The aim was to find which of 9 crystals of space group P4_12_12 had a band gap of 2.719 eV, within 0.060 eV. The band gap was calculated for one candidate at a time with PBE in GPAW 26.7.0. The calculations used structures relaxed beforehand with PBEsol. Each candidate's mean atomic mass was available in advance and is tabulated here.

```
candidate  mean atomic mass (u)
GeO2                       34.9
LiScO2                     21.0
GeF2                       36.9
PbF2                       81.7
LiAlO2                     16.5
TeO2                       53.2
SnF2                       52.2
CO2                        14.7
LiGaO2                     27.2
```

Among crystals of space group P4_12_12, a higher mean atomic mass had mostly gone with a smaller band gap in earlier results. The search used this as a guide, within crystals of space group P4_12_12 only.

Candidate 1, LiAlO2, gave a band gap of 4.790 eV. The result lay above the target. The next candidate, TeO2, had a higher mean atomic mass (53.2 u) and gave 2.761 eV. This was the crystal sought, and the search for 2.719 eV ended after two runs.